The task is to find the biaxial strain in the (110) plane at which SnO2 (rutile) has a minimum optical phonon frequency of 94.20 cm⁻¹, within 3.00 cm⁻¹. The runs use AM05 in VASP. Results can be obtained for -2, -1, 0, +1 and +2 %, and for no other settings.

To begin, +2 % is tried, giving 126.26 cm⁻¹. At the outermost setting the value was already too high. The remaining settings therefore all lie on one side, and +1 % comes next, giving 118.63 cm⁻¹. Next comes -2 %, the available setting nearest to -2.2 %, where a straight line through the last two runs reaches the target. It gives 69.88 cm⁻¹. The target lies between the results at -2 % and +1 %, so 0 %, between the two, comes next and gives 107.81 cm⁻¹. By a linear estimate from the last two runs, the target lies near -0.7 %. The closest setting available, -1 %, gives 92.66 cm⁻¹. Here the result meets the target of 94.20 cm⁻¹ within the tolerance, and the search is finished.